Matching a wanted minimum direct gap within a set of crystals of space group Pm that contain nitrogen

The question was which of 10 crystals of space group Pm that contain nitrogen had a minimum direct gap of 3.66 eV, within 0.10 eV. The minimum direct gap was calculated with SCAN in VASP, one candidate at a time. The calculations started from structures that had already been relaxed with r2SCAN.

The table below lists the mean atomic mass of the candidates, which was known before the search began.

| candidate | mean atomic mass (u) |
|---|---|
| AlIn2AsN4 | 48.4 |
| Si5SnN8 | 26.5 |
| Si3Ge2PbN8 | 39.2 |
| HfSi5N8 | 30.8 |
| Al3InPN3 | 33.6 |
| ZrSi3Ge2N8 | 30.9 |
| SiGe5N8 | 35.9 |
| GaAl3N4 | 25.8 |
| AlIn2BN4 | 40.4 |
| SiGe3Sn2N8 | 42.5 |

For crystals of space group Pm that contain nitrogen, earlier work had found that the minimum direct gap tended to be smaller when the mean atomic mass was higher. This served as a guide in choosing candidates.

The first candidate was AlIn2AsN4, whose minimum direct gap came out at 0.76 eV.

Since the result was too low, the search moved to ZrSi3Ge2N8, a crystal with a lower mean atomic mass of 30.9 u. Its value was 2.86 eV.

Too low a value led to Si5SnN8, whose mean atomic mass of 26.5 u was lower. The calculation gave 3.64 eV.

This crystal was therefore the one sought, and the search ended after three runs.